Screening crystals of two elements by maximum zone-centre phonon frequency without LO shift

Which of 9 crystals of two elements gives a maximum zone-centre phonon frequency without LO shift of 367 cm⁻¹? We accept results within 8 cm⁻¹. Calculations use PBEsol in SIESTA, one candidate at a time.

Earlier calculations cover the volume per atom of each candidate. The values are collected in this table.

| candidate | volume per atom (Å³) |
|---|---|
| InAg (WC type) | 19.98 |
| LuIn3 (Cu3Au type) | 23.20 |
| LiBi (P4/mmm) | 23.57 |
| LaGe3 (Cu3Au type) | 21.24 |
| Al2Ga (CdI2 type) | 16.51 |
| CdPd (WC type) | 16.74 |
| NbAl3 (I4/mmm) | 15.67 |
| GaSb (zinc blende) | 29.06 |
| TaH2 (fluorite) | 7.57 |

The choice is guided by earlier results for crystals of two elements. They show that a larger volume per atom mostly comes with a lower maximum zone-centre phonon frequency without LO shift.

We start with LiBi. The result is 274 cm⁻¹.

This is too low. So we pick a crystal with a smaller volume per atom: LaGe3, at 21.24 Å³. It gives 185 cm⁻¹.

With LaGe3, the value moved away from the target. This shows that the volume per atom is only a rough guide. Since the value is too low, we look for a smaller volume per atom. CdPd has 16.74 Å³. It gives 206 cm⁻¹.

Below target. The next choice is NbAl3, with a smaller volume per atom of 15.67 Å³. Its result is 368 cm⁻¹.

This crystal meets the target of 367 cm⁻¹ within the tolerance. We stop here, after four runs.